## Finding the thickness of a hydrogen-capped film with (110) faces that gives SnC (zinc blende) the wanted ionisation energy

The aim is to locate the thickness of a hydrogen-capped film with (110) faces for which SnC (zinc blende) has an ionisation energy of 4.72 eV, accurate to 0.01 eV, and GPAW calculations at the MS2 level serve this purpose. Structural relaxation preceded the calculations and was performed with r2SCAN. Only the settings 5.4, 7.2, 9 and 10.8 Å are accessible to the calculations, which restricts the comparison to these points.

The search begins at 5.4 Å, where the result is 4.82 eV.

A value that is too high at the very end of the range leaves only the settings on one side to be tried, and the search accordingly moved to 7.2 Å, where the result was 4.72 eV.

This value is within the tolerance of the target, so no further runs were needed, and the search was complete after two runs.